**Adjustment of biaxial strain in the (010) plane to obtain a given density in HfTiSi4 (Amm2)**

The aim is to find the biaxial strain in the (010) plane for which HfTiSi4 (Amm2) has a density of 6.25 g/cm³, to within 0.01 g/cm³. Calculations with MACE-MPA-0, carried out in MACE, serve this purpose. Only the settings -3.6, -2.4, -1.2 and 0 % are accessible to calculation.

The first run, at 0 %, gives 6.16 g/cm³. The result so far is too low. The relation that stretching a crystal usually lowers its density determines the side on which the search continues, and the calculation at −1.2 % yields 6.25 g/cm³. With this result the target of 6.25 g/cm³ is met within the tolerance, and the search is complete.